Finding the biaxial strain in the (0001) plane at which Nb4CN3 (P3m1) reaches a target density

At which biaxial strain in the (0001) plane does the density of Nb4CN3 (P3m1) reach 6.65 g/cm³, within 0.01 g/cm³? We answer this with PBE calculations in VASP. The settings you can choose from are -2.25, -1.5, -0.75 and 0 %, and nothing in between can be run.

Starting at 0 %, we obtain 6.59 g/cm³. At this point the result is too low, and stretching a crystal usually lowers its density. The search therefore continues with -1.5 %, which yields 6.71 g/cm³. A linear estimate based on the last two runs points to about -0.75 %. We take the nearest available setting, -0.75 %, which gives 6.65 g/cm³. That meets the target of 6.65 g/cm³ within the tolerance, and the search ends.